# Finding the strain along [0001] under uniaxial stress that gives ZrVCN (R3m) a chosen volume per atom

In this part I wanted to find out at which strain along [0001] under uniaxial stress the volume per atom of ZrVCN (R3m) reaches 10.671 Å³, within 0.005 Å³. To answer this I ran calculations with TPSS in VASP. Runs were possible only at -1, -0.5, 0, +0.5 and +1 %, so I had to choose from these values.

My first run, at -1 %, gave 10.623 Å³. Because stretching a crystal usually gives it more volume, and my value was too low, I tried 0 % next and obtained 10.674 Å³. That is close enough to the target of 10.671 Å³, and the search ended after two runs.